We are looking among 9 crystals that contain sodium for one with a band gap of 3.39 eV, give or take 0.10 eV. Each candidate is calculated separately with LDA (VWN) in FLEUR. The crystal structures were relaxed beforehand with PBE, a different method from the one used here. Listed below is the known mean atomic mass for each of the candidates.

```
candidate    structure  mean atomic mass (u)
NaZnHCl2          Pmmm                  32.1
NaTiAgWO6           R3                  45.9
NaAu2      cubic Laves                 139.0
Rb3NaH4          Pm-3m                  35.4
NaH          rock salt                  12.0
BaNaGa3P4        P-43m                  54.8
NaF          rock salt                  21.0
Na2PbPN         P4/mmm                  59.6
NaInCuS3          Imm2                  49.6
```

The choice follows a trend seen for crystals that contain sodium. Earlier results show that a higher mean atomic mass mostly comes with a smaller band gap. The first candidate is Rb3NaH4, and its band gap comes out as 1.27 eV. Too low, which points to a lower mean atomic mass. NaH, at 12.0 u, gives 3.41 eV. So this crystal is the one we were looking for.